For PbTe (rock salt), the share of Pb replaced by Sn is varied until the Debye temperature comes to 193.20 K within 2.00 K, with each run calculated by PBEsol in VASP. For now, the runs are limited to the settings 0, 25, 50, 75 and 100 %.

Starting at 75 %, the calculation gives 215.41 K. That is too high, and one run does not show which way to go, so a second run follows at 50 %. It gives 204.44 K. From the last two runs, a straight line puts the target at about 24 %. Closest to that is 25 %, with a result of 194.17 K. After three runs, 25 % gives 194.17 K, which is close enough to 193.20 K.